## Finding the pressure that gives ScS (rock salt) its wanted electron mean free path at 300 K

At which pressure does the electron mean free path at 300 K of ScS (rock salt) reach 3.8 nm, within 0.1 nm? Calculations with r2SCAN in the unnamed plane-wave code answer this. Only the settings 0, 2, 4 and 8 GPa are available for a run, and the search stays within them.

At 2 GPa, the first calculation yields 2.7 nm. Too low, and with only one run we cannot yet choose a direction. At 0 GPa, the second run yields 2.6 nm. Since the value moves away from the target, the search continues on the other side at 8 GPa and finds 3.8 nm. With this value inside the tolerance, no further run is needed.